This search covers 11 crystals of space group Pm. The target is a band gap of 0.452 eV, with a tolerance of 0.100 eV, and I calculate the candidates singly with G0W0@PBE in VASP. The starting point was a set of structures relaxed earlier with PBEsol.

For every candidate I already have the mean atomic mass, given in this table.

```
candidate    mean atomic mass (u)
Si2GeSnO8                      31
AlGa2InAsP3                    56
Al2Ga2PN3                      33
MgScGaSnN4                     39
Sn4TeSeS2                      93
ZrZnAl2N4                      33
Al3GaAs3P                      51
Al2GaInP4                      45
Si3Ge                          39
ZnBe2CdO4                      32
Y2AlBN4                        34
```

Earlier results for crystals of space group Pm show that those with a higher mean atomic mass mostly have a smaller band gap, and I used this to guide my choice.

The first calculation, for Al2GaInP4, gives 2.053 eV. Since the result is too high, I moved to AlGa2InAsP3, whose mean atomic mass is higher at 56 u. The result is 1.662 eV. From a linear estimate over the last two runs, the mean atomic mass should be about 90 u. The closest remaining candidate is Sn4TeSeS2 at 93 u, which gives 0.498 eV. That result, 0.498 eV for Sn4TeSeS2, is close enough to 0.452 eV, and the search ends here after three runs.